### Isotopically pure lattice thermal conductivity at 300 K of CaS (rock salt) as a function of biaxial strain in the (111) plane

At which biaxial strain in the (111) plane does the isotopically pure lattice thermal conductivity at 300 K of CaS (rock salt) reach 26.6 W/(m K), within 0.4 W/(m K)? We answer this with PET-OMat-S calculations in UPET 0.3.1. Runs are restricted to -0.8, 0, +0.8 and +1.6 %, and no other settings can be requested.

A first run at +0.8 % yields 22.0 W/(m K).

This falls short of the target. A run at −0.8 % is needed to see which way to go, and it yields 26.4 W/(m K).

That is close enough to the target of 26.6 W/(m K), and no further runs are needed.